To find the share of Pd replaced by Pt at which Pd2TeSeS2 (P2_1) has a band gap of 0.783 eV, within 0.010 eV, a series of PBEsol calculations was run in VASP. Runs can be performed at 0, 25, 50, 75 and 100 %, and at no settings in between.

The first run, at 0 %, gives 0.684 eV. The opening run sat at one end of the available settings, and the value it produced was too low. The remaining candidates all lie on one side, so 50 % comes next. Its result is 0.831 eV. A linear estimate from the last two results places the target near 34 %, so the next run is at 25 %, the closest available setting. It yields 0.777 eV. This meets the target of 0.783 eV within the tolerance, so the search stops after three runs.